Determination of the biaxial strain in its plane at which CdI2 (single layer) attains a specified ionisation energy

Which biaxial strain in its plane gives CdI2 (single layer) an ionisation energy of 6.28 eV, to a tolerance of 0.01 eV? Runs with PBEsol in GPAW settle the question. The available runs are limited to the settings 0, +1, +2 and +3 %.

The initial run is made at +1 % and gives 6.36 eV. The result lies above the target. To learn which way to go, a second calculation is made at 0 %, giving 6.28 eV. The target of 6.28 eV is met at 0 %, with 6.28 eV, after two runs.